We look for a crystal with a shear modulus of 25.78 GPa, allowing 6.00 GPa. There are 14 candidates, all crystals of space group P3m1 that contain nitrogen. The calculations use MACE-MPA-0 in MACE, one candidate at a time.

The formation energy of every candidate is known from earlier calculations. Here they are.

```
candidate   formation energy (eV/atom)
AlGaInN3                        -0.563
ZrCrMoN3                        -0.748
Ti5NbC3N3                       -1.272
TiNbN2                          -1.144
AlGa2AsN2                       -0.486
MgSnN2                          -0.302
Ta2NbVC2N2                      -0.592
ScAlAsN                         -1.036
NbVCN                           -0.525
ZrTiVN3                         -1.473
In6AsP2N3                        0.053
Hf5NbC3N3                       -1.373
Ta3Nb3CN2                       -0.751
InBPN                           -0.100
```

Among crystals of space group P3m1 that contain nitrogen, earlier results link formation energy and shear modulus. A higher formation energy mostly means a lower shear modulus. We pick candidates on that basis.

Start with TiNbN2. The result is 56.02 GPa.

This is too high, so we need a higher formation energy. Ta3Nb3CN2 has -0.751 eV/atom. Its result is 78.27 GPa.

The rule of thumb did not hold for Ta3Nb3CN2. Its result moved away from the target. The formation energy is not all that counts. The search goes on. To bring the value down, the search moves to a higher formation energy and takes MgSnN2 (-0.302 eV/atom), which gives 53.38 GPa.

The result is above the target. We pick a crystal with a higher formation energy. This is InBPN, at -0.100 eV/atom. It gives 38.61 GPa.

Too high. Next is In6AsP2N3, whose formation energy is higher (0.053 eV/atom). The result is 26.94 GPa.

The result meets 25.78 GPa. This is the crystal we sought, found after five runs.